This search seeks the share of Mo replaced by Ta for which WMo3N4 (P-6m2) has a lattice parameter c of 2.8578 Å, with a tolerance of 0.0007 Å. Each run is an r2SCAN calculation performed in the unnamed code. Calculations are available only at the following settings: 0, 33.3, 66.7 and 100 %.

Starting at 100 %, one obtains 2.8721 Å. The first run lay at the limit of the available settings, and its value is too high. Of the settings left, 33.3 % is taken next. The result is 2.8651 Å. The last step brought the value closer but fell short, so the setting is advanced to 0 %. The result is 2.8577 Å. This agrees with the target of 2.8578 Å within the tolerance, and the search ends after three runs. An interpolation between runs places the exact value of 2.8578 Å at approximately 0.5 %.